I wanted to find the strain along [1-100] under uniaxial stress at which SnNCl (P3m1) has a minimum direct gap of 0.757 eV (tolerance 0.006 eV), so I ran SIESTA with PBE+D3 at several settings. Any run I do has to be at one of -3, -2, -1 and 0 %, as no other settings are possible.

Starting at 0 %, I got a value of 0.641 eV. The value from my first run was too low, and that run had used the last setting available in that direction. That left one side only, so I tried -1 % and got 0.681 eV. A straight line through the last two runs reaches the target at about -2.9 %. The nearest setting I could use was -3 %, and it gave 0.759 eV. This is close enough to 0.757 eV, and the search ended with that run.